We look for the pressure at which LiTa2AgS6 (Cmmm) has a change in volume per atom of -4.90 % (to within 0.20 %), using PET-OMAD-S in UPET 0.3.1. Runs can be performed at 1.5, 3, 4.5 and 6 GPa, but not at any intermediate setting.

At 3 GPa, the first result is -3.40 %. That is above the target. A second run, at 1.5 GPa, gives -1.76 % and shows the direction.

A linear estimate from the last two results points to about 4.4 GPa, so we run at 4.5 GPa and obtain -4.90 %. This matches the target of -4.90 % within the tolerance, so the search ends.